Crystals that contain iodine: locating a target minimum direct gap

Problem: find one of 10 crystals that contain iodine with a minimum direct gap of 3.90 eV, allowing 0.10 eV. Calculations use PBE+D3(BJ) in CP2K, one candidate at a time.

Values of formation energy for the candidates, known from earlier calculations, are given in the table.

<table>
<tr><th>candidate</th><th>formation energy (eV/atom)</th></tr>
<tr><td>NaMgHI2 (P2/m)</td><td>-0.9502</td></tr>
<tr><td>RbPb2I5 (I4/mcm)</td><td>-1.2072</td></tr>
<tr><td>RbSrIBr2 (P4/mmm)</td><td>-2.0537</td></tr>
<tr><td>K6IBrO2 (P4/mmm)</td><td>-1.4607</td></tr>
<tr><td>MgAlSe2I (P2/m)</td><td>-0.7155</td></tr>
<tr><td>Cs5RbI6 (P-3m1)</td><td>-1.8542</td></tr>
<tr><td>Ag3SI (R3)</td><td>-0.1939</td></tr>
<tr><td>RbNaSn2I6 (P4/mmm)</td><td>-1.0293</td></tr>
<tr><td>ZnHgI4 (P-4m2)</td><td>-0.7435</td></tr>
<tr><td>LiBiI4 (C2/m)</td><td>-1.0403</td></tr>
</table>

For crystals that contain iodine, earlier results indicate that the minimum direct gap is mostly smaller where the formation energy is higher. The choice of candidates follows this trend.

Start with ZnHgI4. The result is 1.50 eV. The result falls short of the target. We therefore choose RbSrIBr2, whose formation energy is lower (-2.0537 eV/atom), and obtain 3.88 eV. The condition is satisfied, and the search is complete after two runs.